We seek, among 10 crystals that contain gallium, a crystal with an estimated Vickers hardness of 6.0 GPa. A deviation of 0.1 GPa is accepted. Each candidate is calculated separately with PBEsol, using the unnamed code. We begin with known results. Earlier calculations provide the volume per atom of each candidate, as listed below.

| candidate | structure | volume per atom (Å³) |
|---|---|---|
| AlGaInP3 | P6_3mc | 21.9 |
| AlGa5As5P | P3m1 | 22.2 |
| AlGaIn2As3P | Cm | 24.6 |
| GaInAs2 | P3m1 | 25.4 |
| AlGaAsP | Pm | 21.5 |
| AlGaIn2P4 | Cm | 22.7 |
| Ga2InSb3 | C222 | 30.5 |
| Ga5InP6 | P3m1 | 20.9 |
| Ga3AlN4 | Pm | 11.1 |
| Al3Ga5As4P4 | Cm | 21.5 |

We draw on earlier results for crystals that contain gallium. In these, a larger volume per atom usually comes with a lower estimated Vickers hardness. The search is guided accordingly.

The starting candidate is Ga5InP6. The value obtained is 7.1 GPa. This is too high. The next candidate should have a larger volume per atom. We take AlGa5As5P, with a volume per atom of 22.2 Å³. It gives 6.5 GPa. Drawing a straight line through the last two points, we expect the target at a volume per atom of roughly 23.3 Å³. We take AlGaIn2P4 (22.7 Å³), the nearest remaining. The result is 6.0 GPa. With this result the target is met. The search ends here.